At what pressure does the mean nearest-neighbour distance of ZnSe (zinc blende) come to 2.4435 Å, within 0.0010 Å? Calculations with HSE06 in VASP will settle this. We should keep in mind that runs can only be made at the following settings: 0, 0.5, 1 and 2 GPa.

The first calculation is done at 0 GPa. It gives 2.4685 Å. The value so far is too high. Since pressure usually brings the atoms closer together, the next setting should lie on the side this indicates, and so we take 0.5 GPa, which gives 2.4612 Å. A straight line through the last two runs reaches the target at about 1.71 GPa. The nearest available setting is 2 GPa, and it gives 2.4440 Å. This meets the target: at 2 GPa the value is 2.4440 Å, after three runs in all.

In order of execution, the runs discussed so far are summarised below.

| pressure (GPa) | mean nearest-neighbour distance (Å) |
|---|---|
| 0 | 2.4685 |
| 0.5 | 2.4612 |
| 2 | 2.4440 |